The aim is the thickness of a film with (001) faces that brings the mean nearest-neighbour distance of Al2Ni (Immm) to 2.616 Å within 0.003 Å. The calculations use PBE in GPAW. Calculations are available only at 4, 8, 12 and 16 Å.

The calculation at 12 Å, the starting point, gives 2.563 Å. This is below the target, and a single run does not show which way to move, so a second run is made at 16 Å. It gives 2.559 Å. The last step moved in the wrong direction, so the next run is at 4 Å, on the other side. It gives 2.616 Å. This result lies within the tolerance, which ends the search after three runs.